Dependence of the density of Si6Sn5C (Cm) on share of Sn replaced by Ge

For Si6Sn5C (Cm), the share of Sn replaced by Ge that gives a density of 3.98 g/cm³ within 0.05 g/cm³ is determined with PBE, using VASP 6.6.1. Runs are restricted to 0, 40, 60, 80 and 100 %.

At 100 %, a value of 3.82 g/cm³ is obtained in the first run. 60 % was chosen next and gave 4.15 g/cm³. It was selected because the first run, made at an extreme setting, gave a value that was too low, which leaves only the settings on one side. A straight line through the last two runs reaches the target at about 81 %. The nearest available setting, 80 %, gives 4.00 g/cm³. This lies within the tolerance of the target, and the search is stopped here.